# Strain along [010] under uniaxial stress as a control on the density of Ta3VN4O4 (Cm)

Using r2SCAN in VASP 6.6.1, we look for the strain along [010] under uniaxial stress that brings the density of Ta3VN4O4 (Cm) to 7.50 g/cm³, allowing a tolerance of 0.01 g/cm³. No settings other than -3, -1.5, 0, +1.5 and +3 % were considered in the runs.

A first calculation at 0 % gives a value of 7.60 g/cm³.

The current value is too high, and the physics offers a clear guide here: stretching a crystal usually lowers its density. Following this, the search turns to +1.5 %, where the value is 7.55 g/cm³.

A straight line through the last two runs reaches the target at about +3.0 %. The nearest available setting is +3 %, which gives 7.50 g/cm³.

With the result now inside the tolerance, the search ends. It required three runs in all.